Identifying a crystal with a set ionisation energy among films with (11-20) faces

We seek, among 11 films with (11-20) faces, a crystal whose ionisation energy equals 5.9 eV to within 0.1 eV. Each candidate is computed in turn with PBE in CP2K 2026.2. Previously calculated values of the band gap for all candidates are collected in the table that follows.

| candidate | crystal structure | film | band gap (eV) |
|---|---|---|---|
| CdSnTe3(11-20) | R3m | 8.9 Å | 0.73 |
| Y2ScInN4(11-20) | R-3m | 8.5 Å | 0.54 |
| LaYO3(11-20) | P3m1 | 5.7 Å | 2.48 |
| Ge2SnPb3C2(11-20) | P3m1 | 4.1 Å | 0.44 |
| K2Sn2SbAs(11-20) | P3m1 | 4.3 Å | 0.70 |
| Pb5TeS4(11-20) | R-3m | 4.3 Å | 1.61 |
| YAlO3(11-20) | R-3c | 5.3 Å | 3.98 |
| GaInTe2(11-20) | R-3m | 4.3 Å | 0.60 |
| Zn2SeS(11-20) | R3m | 3.9 Å | 2.77 |
| LuY2Ni3Sb3(11-20) | P3m1 | 4.5 Å | 0.33 |
| SrPbF4(11-20) | R-3m | 8.4 Å | 4.89 |

The choice of candidates relies on a trend from earlier results for films with (11-20) faces: a larger band gap mostly goes with a higher ionisation energy.

First in line is Pb5TeS4(11-20), with an ionisation energy of 4.8 eV. A larger band gap is needed, and LaYO3(11-20) (2.48 eV) is calculated next, returning 3.8 eV. Against expectation, LaYO3(11-20) moves the result away from the target, so more than band gap is at work. The search proceeds. Since the value is too low, SrPbF4(11-20) is tried next, having a larger band gap of 4.89 eV. It yields 6.3 eV. Following a straight line through the last two results points to a band gap of roughly 4.50 eV. The nearest candidate, YAlO3(11-20) with 3.98 eV, gives 6.4 eV. With YAlO3(11-20), the rule of thumb based on band gap fails, and the result moves away from the target. The search continues. A smaller band gap is needed, and Zn2SeS(11-20) (2.77 eV) is calculated next, returning 5.9 eV. Since this agrees with the target of 5.9 eV, the search ends with this crystal.